I looked for a crystal among 14 crystals of space group P2/m with a maximum zone-centre phonon frequency without LO shift of 774 cm⁻¹ within 20 cm⁻¹, calculating one candidate at a time with PET-OMat-S in UPET. For every candidate, the mean atomic mass is known in advance:

```json
[
  {"candidate": "BaSrCd4Sb4", "mean atomic mass (u)": 116.16},
  {"candidate": "HfV3O8", "mean atomic mass (u)": 38.28},
  {"candidate": "PdSnTe2S2", "mean atomic mass (u)": 90.74},
  {"candidate": "InAgAu2Sn4", "mean atomic mass (u)": 136.43},
  {"candidate": "TaNbW2C4", "mean atomic mass (u)": 86.20},
  {"candidate": "Fe5Co2Ni3", "mean atomic mass (u)": 57.32},
  {"candidate": "Zr6HfRuN8", "mean atomic mass (u)": 58.69},
  {"candidate": "NiAu3Sn4", "mean atomic mass (u)": 140.56},
  {"candidate": "Pb6Te2SeS3", "mean atomic mass (u)": 139.46},
  {"candidate": "LaAlAu3Si", "mean atomic mass (u)": 130.81},
  {"candidate": "Ti2CoRuSi8", "mean atomic mass (u)": 40.03},
  {"candidate": "TiAl4Mo", "mean atomic mass (u)": 41.96},
  {"candidate": "CaLuScTe2Se2", "mean atomic mass (u)": 96.16},
  {"candidate": "NiCuSe2S2", "mean atomic mass (u)": 57.38}
]
```

Earlier results for crystals of space group P2/m show that those with a higher mean atomic mass mostly have a lower maximum zone-centre phonon frequency without LO shift. I used this to choose the candidates. BaSrCd4Sb4 comes first. The calculation gives 128 cm⁻¹. Below the target. HfV3O8 has a lower mean atomic mass, 38.28 u, and gives 783 cm⁻¹. That meets the target of 774 cm⁻¹, and the search stops after two runs.